Which of the crystals that contain aluminium has the wanted band gap

Which of 12 crystals that contain aluminium gives a band gap of 4.13 eV? We accept results within 0.20 eV. Calculations use HSE06 in the unnamed code, one candidate at a time. Before these calculations, all structures had been relaxed with PBEsol. Known values of mean atomic mass for the candidates:

| candidate | structure | mean atomic mass (u) |
|---|---|---|
| LuAl2GaO6 | R3 | 39.5 |
| Al4GaSb5 | R3m | 78.6 |
| Al2Ga4As3P3 | C2 | 54.2 |
| BaHfAl2O6 | P4/mmm | 46.6 |
| ScAl2BiO6 | R3 | 40.4 |
| Al2HgSe2 | R-3m | 82.5 |
| Al2O3 | R-3 | 20.4 |
| Al2Ga3As5 | R3m | 63.8 |
| AlFe3 | Fm-3m | 48.6 |
| AlGa3Sb2As2 | Cm | 78.7 |
| SrHfAl2O6 | P4/mmm | 41.6 |
| AlBAs2 | Cm | 46.9 |

The choice is guided by earlier results for crystals that contain aluminium. They show that a higher mean atomic mass mostly comes with a smaller band gap.

First up is AlBAs2, with a band gap of 1.21 eV.

The result is below the target. The next candidate should have a lower mean atomic mass. We take Al2O3, whose mean atomic mass is 20.4 u, and get 7.76 eV.

From a linear estimate, the target sits at a mean atomic mass of about 35.1 u. LuAl2GaO6 (39.5 u) is the closest candidate left. We get 6.09 eV.

Above target. The next choice is BaHfAl2O6, with a higher mean atomic mass of 46.6 u. Its result is 3.53 eV.

A straight line through the last two points hits the target near a mean atomic mass of 44.9 u. The best remaining match is SrHfAl2O6, at 41.6 u. Its result is 3.61 eV.

Since the value is too low, we look for a lower mean atomic mass. ScAl2BiO6 has 40.4 u. It gives 4.13 eV.

This is the crystal the search was after. It took six runs to find it.